# Setting the lattice parameter c of Zn2TeSe (P-4m2) by way of the pressure

At which pressure does the lattice parameter c of Zn2TeSe (P-4m2) reach 5.8228 Å, within 0.0090 Å? Calculations with PET-MAD-S 1.6 in UPET 0.3.1 should answer this. Calculations can be done at 0, 2, 4 and 6 GPa and at no other setting.

The search begins at 0 GPa, with a result of 5.8916 Å. The value so far is too high. Since pressure usually shortens the lattice parameters, the next setting to try is 2 GPa. It gives 5.8228 Å. That matches 5.8228 Å within the tolerance, so no more runs are needed.